## Adjusting biaxial strain in the (001) plane to reach a set maximum atomic spin moment in FeGe2 (I4/mcm)

This search looked for the biaxial strain in the (001) plane that brought the maximum atomic spin moment of FeGe2 (I4/mcm) to 1.32 μB, with a tolerance of 0.01 μB, using PBEsol in GPAW 26.7.0. Calculations could be carried out only at -2, -1, 0, +1 and +2 %.

A first calculation was made at 0 %. The result was 1.27 μB.

The value was below the target. Since one run gave no direction, a second run followed at -1 %, giving 1.21 μB.

The last two runs, joined by a straight line, pointed to about +0.8 %. At +1 %, the closest available setting, the result was 1.32 μB.

This met the tolerance, and no further runs were needed. In total, three runs were made.